### Matching a target density among crystals that contain arsenic

The aim is to find, among 8 crystals that contain arsenic, a crystal with a density of 3.82 g/cm³ within 0.04 g/cm³. Candidates are calculated one after another with GFN1-xTB in tblite 0.8.0. For every candidate, the mean atomic mass is known in advance and given below.

\begin{tabular}{lr}
\hline
candidate & mean atomic mass (u) \\
\hline
Al6As5N (P3m1) & 45.9 \\
Ga3AlAs4 (Cc) & 67.0 \\
Ga5As4P (I-4) & 67.9 \\
Al4SbAs2P (P-42m) & 51.3 \\
Ga3InAs4 (P3m1) & 78.0 \\
AlB6As7 (Fmm2) & 44.0 \\
Al5GaAsP5 (Pmm2) & 36.2 \\
AlAs (P4\_2/mnm) & 51.0 \\
\hline
\end{tabular}

Within crystals that contain arsenic, those with a higher mean atomic mass have mostly shown a higher density in earlier results, and this guides the search.

The search begins with Ga5As4P. Its density is 4.76 g/cm³.

Too high. A lower mean atomic mass should help, so AlAs (51.0 u) comes next and yields 3.69 g/cm³.

Next comes Al4SbAs2P, whose mean atomic mass of 51.3 u is closest to the linear estimate of 53.1 u. Its result is 3.81 g/cm³.

This is the crystal that was sought, and no further candidates need to be checked.